The search concerns 10 crystals of space group R32, and the goal is a formation energy of -1.23 eV/atom, within 0.10 eV/atom. With PBE in GPAW 26.7.0, the candidates are calculated one at a time.

The following table gives the mean atomic mass, known already, for all candidates.

```
candidate	mean atomic mass (u)
AlB2As3	45.6
Al7Te10	86.2
Zr2HfS3	76.2
In7Te10	122.3
Ru11W	108.0
SiPbO3	56.7
BaHfAl2O6	46.6
Ga7Te10	103.8
Zr3TeS2	77.6
BaTiAl2O6	33.5
```

For crystals of space group R32, earlier results link a higher mean atomic mass to a higher formation energy in most cases. The choice of the next candidate follows this rule.

For Ga7Te10, the first candidate, the calculation gives -0.34 eV/atom.

Above the target as it is, this result calls for a crystal with a lower mean atomic mass. The choice falls on Zr3TeS2, with 77.6 u, which gives -1.30 eV/atom.

The crystal sought is therefore this one, found within the tolerance of the target after two runs.